The aim is a volume per atom of 14.25 Å³ for Ba3Ti2O7 (Fmm2), within 0.03 Å³, by changing the biaxial strain in the (001) plane. Each setting was calculated with PBEsol, using VASP 6.6.1. Keep in mind that we can only run the calculations at -1, 0, +1 and +2 %, so the answer has to be one of those settings.

At 0 %, the starting point, the result is 14.02 Å³. The current result is too low, and stretching a crystal usually gives it more volume. Putting those two together, the next setting to try was +1 %. It gave 14.23 Å³. This is close enough to the target of 14.25 Å³, and the search ends after two runs.